Thickness of a hydrogen-capped film with (110) faces as a means to set the electron affinity of SiGe (zinc blende)

At which thickness of a hydrogen-capped film with (110) faces does the electron affinity of SiGe (zinc blende) come to 3.00 eV, within 0.04 eV? This is answered with optB86b-vdW in VASP 6.6.1. The crystal structures had been relaxed with PBE before these calculations. The calculations cover only the settings 4, 9.9, 15.9 and 21.8 Å.

At 21.8 Å, the first run gives 3.76 eV. Too high a result at the end of the range leaves only one direction open. The first run gave such a result. The next run therefore uses 15.9 Å. It yields 3.67 eV. The result moved the right way, not far enough. The search goes on to 4 Å, which gives 2.99 eV. That is within the tolerance, so no further run is needed.